**Which pressure brings the volume per atom of FeS2 (Pa-3) to a set value?**

You vary the pressure for FeS2 (Pa-3) until its volume per atom comes to 12.259 Å³ within 0.050 Å³. The calculations run in VASP with PBEsol. You can run the calculation only at 0, 5, 10, 15 and 20 GPa.

At 10 GPa, the first calculation yields 12.006 Å³. The current value is too low. From physics we know that pressure lowers the volume per atom, so 5 GPa is the sensible next choice. It yields 12.284 Å³. With 12.284 Å³ at 5 GPa, the target is met, and the search ends after two runs. The interpolated setting for exactly 12.259 Å³ is about 5.45 GPa.